### Screening of crystals that contain selenium by effective electron mass

Goal: find among 9 crystals that contain selenium one with an effective electron mass of 0.63 mₑ within 0.02 mₑ. Candidates are calculated one after another using PBEsol in GPAW. The crystal structures were relaxed beforehand with r2SCAN+D3(BJ).

The following table gives the minimum direct gap of each candidate. All values come from earlier calculations.

```
candidate   structure  minimum direct gap (eV)
Mo4Se7S            Cm                    1.322
MoSe2        P6_3/mmc                    1.371
GaInTeSe          R3m                    0.445
ScSbTe2Se      P2_1/m                    0.896
Mo3TeSeS4          Cm                    1.414
Hf3SeS5            R3                    1.378
MoTeSe          P-3m1                    1.183
Ga2In2Se3S       P3m1                    0.609
BiSbTeSe2         R3m                    0.511
```

Guide for this search: among crystals that contain selenium, those with a larger minimum direct gap mostly have a larger effective electron mass. This comes from earlier results.

1. The first candidate is Hf3SeS5. Its effective electron mass comes out as 0.55 mₑ.
2. That is too low. Next comes a crystal with a larger minimum direct gap: Mo3TeSeS4, at 1.414 eV. It gives 0.64 mₑ.

This is the crystal that was looked for. The search ends here.